The task is to find the strain along [001] under uniaxial stress that brings the volume per atom of MgIn (P4/mmm) to 23.21 Å³, within 0.01 Å³. Each run is a calculation with PBE in GPAW 26.7.0. Runs are possible at -1.5, -1, -0.5 and 0 %, and at no other setting.

The search starts at 0 %, which gives 23.33 Å³. So far the result is too high. It is known that stretching a crystal usually gives it more volume. The search therefore moves to -1 %. The value there is 23.25 Å³.

Drawing a straight line through the last two points, we expect the target near -1.50 %. The run at -1.5 %, the nearest setting, gives 23.21 Å³. The result is close enough to 23.21 Å³. The search is complete after three runs.